Target: a Fermi velocity of 7.21 ×10⁵ m/s (tolerance 0.02 ×10⁵ m/s) for ZnNi (P4/mmm), to be reached by adjusting the biaxial strain in the (001) plane. Method PBE, code VASP 6.6.1. Only the settings -2.4, -1.6, -0.8 and 0 % are available for runs.

The first run, at 0 %, gives 7.28 ×10⁵ m/s. Because the first run sat at the edge of the range and its value was too high, the search can only move in one direction. −1.6 % is next and yields 7.04 ×10⁵ m/s. From the last two runs, a linear estimate gives roughly −0.47 %. The closest setting that can be used is −0.8 %. It yields 7.21 ×10⁵ m/s. This is within the tolerance, and the search ends after three runs.

The runs are summarized below in the order in which they were performed.

| strain (%) | mean Fermi velocity (×10⁵ m/s) |
|---|---|
| 0 | 7.28 |
| −1.6 | 7.04 |
| −0.8 | 7.21 |